Determination of the share of P replaced by Bi at which SrSbP (P4/nmm) attains a target mean nearest-neighbour distance

Calculations with MACE-MPA-0 in MACE 0.3.16 were used to find the share of P replaced by Bi that brings the mean nearest-neighbour distance of SrSbP (P4/nmm) to 2.7340 Å within 0.0200 Å. The computed settings are restricted to 0, 25, 50, 75 and 100 %.

At 100 %, the first calculation yields 3.0410 Å.

A value that is too high at the very end of the range leaves only the settings on one side to be tried, and the search accordingly moved to 75 %, where the result was 2.9335 Å.

A linear estimate based on the last two runs gives about 29 %. Of the available settings, 25 % is closest. It yields 2.7353 Å.

25 % yields 2.7353 Å and thus satisfies the target of 2.7340 Å. The search comprised three runs.